Which biaxial strain in the (010) plane puts the mean nearest-neighbour distance of SnPb5Se6 (P2/m) at 3.072 Å, within 0.002 Å? Calculations with r2SCAN in GPAW settle it. Runs are only available at -0.8, 0, +0.8 and +1.6 %.

I started at +0.8 % and got 3.067 Å. Since stretching a crystal usually moves its atoms apart and the value so far is too low, +1.6 % is the next setting to try. It gives 3.073 Å. That meets the target: +1.6 % gives 3.073 Å, against 3.072 Å, after two runs. Between the runs, exactly 3.072 Å corresponds to about +1.467 % by interpolation.